Which of 9 films with (100) faces that contain tellurium has a work function of 3.11 eV, within 0.08 eV? I calculate the work function candidate by candidate with PBE in the unnamed plane-wave code.

Earlier calculations give the following mean nearest-neighbour distance for the candidates.

| candidate | crystal structure | film | mean nearest-neighbour distance (Å) |
|---|---|---|---|
| CsVAs2Te7(100) | C2 | 10.6 Å | 2.71 |
| Ni3Te2(100) | P2_1/m | 12.2 Å | 2.53 |
| ZrGeTe(100) | P4/nmm | 9.6 Å | 2.85 |
| LaScTe(100) | P4/nmm | 4.4 Å | 3.13 |
| La2ScWTe2(100) | – | 9 Å, W at the surface | 2.85 |
| B2Te5(100) | I4/m | 4.0 Å | 2.39 |
| La2ScNbTe2(100) | – | 9 Å, Nb at the surface | 2.92 |
| VTeO(100) | Cmmm | 6.4 Å | 2.07 |
| La2ScTaTe2(100) | – | 9 Å, Ta at the surface | 2.92 |

Guide for the search: among films with (100) faces that contain tellurium, earlier results show that a larger mean nearest-neighbour distance mostly comes with a smaller work function.

My first calculation is for VTeO(100). It gives 5.07 eV. The value is above the target. I move to CsVAs2Te7(100), whose mean nearest-neighbour distance is larger (2.71 Å), and obtain 4.42 eV. Too high. The next candidate has a larger mean nearest-neighbour distance: LaScTe(100) (3.13 Å). The result is 3.15 eV. With this crystal the target is met, and I end the search after three runs.